This section describes a search among 9 crystals of space group Cm that contain nitrogen for a minimum optical phonon frequency of 129.3 cm⁻¹, within a tolerance of 1.0 cm⁻¹. Each candidate was calculated in turn with SevenNet-l3i5 as implemented in SevenNet. The table below gives the volume per atom for each candidate, as obtained in earlier calculations.

| candidate | volume per atom (Å³) |
|---|---|
| In5BN6 | 13.95 |
| AlGa4InN6 | 12.18 |
| Hf3Nb4C3N4 | 11.61 |
| TiTa2CN2 | 11.47 |
| Y3Sc2InN6 | 13.52 |
| Al3GaIn2As3N3 | 18.59 |
| AlGa5SbN5 | 14.79 |
| Sc3Al2InN6 | 10.81 |
| AlGa5AsN5 | 13.12 |

Earlier results for crystals of space group Cm that contain nitrogen show that those with a larger volume per atom mostly have a lower minimum optical phonon frequency. We use this to guide the choice of candidates.

The first candidate is Al3GaIn2As3N3, whose minimum optical phonon frequency comes out as 70.0 cm⁻¹. This is too low, so the next candidate should have a smaller volume per atom. We chose AlGa4InN6, with a volume per atom of 12.18 Å³, which gives 129.7 cm⁻¹. The target of 129.3 cm⁻¹ is met by AlGa4InN6, with 129.7 cm⁻¹. The search needed two runs.